For PdBiSe (P2_13), we look for the share of Se replaced by Te that gives a mean nearest-neighbour distance of 2.77 Å within 0.01 Å, using optB88-vdW calculations in SIESTA. We restrict the calculations to the settings 0, 25, 50, 75 and 100 %, since the setup admits no others.

At 0 %, the first calculation yields 2.72 Å.

The value from the first run is too low. That run used an extreme setting, so the search moves to the one side left open and tries 25 %. The result is 2.75 Å.

A linear estimate from the last two runs places the target near 42 %. We run at 50 %, the closest setting available, and obtain 2.77 Å.

With this result inside the tolerance around the target of 2.77 Å, the search concludes after three runs.